**Which strain along [010] under uniaxial stress gives YZnIn (Imma) the volume per atom I want**

This page records a search for the strain along [010] under uniaxial stress that brings the volume per atom of YZnIn (Imma) to 22.354 Å³ (tolerance 0.020 Å³), using CHGNet 0.3.0 in the chgnet package. Runs are possible at -3, -1.5, 0, +1.5 and +3 % and at no other settings.

The first run, at 0 %, gives 22.437 Å³.

The result so far is too high. Since stretching a crystal usually gives it more volume, I moved to −3 %, which gives 22.298 Å³.

From a linear estimate over the last two runs, the target should be near −1.8 %. The nearest setting I can use is −1.5 %: 22.367 Å³.

This meets the target of 22.354 Å³ within the tolerance, and I stopped after three runs.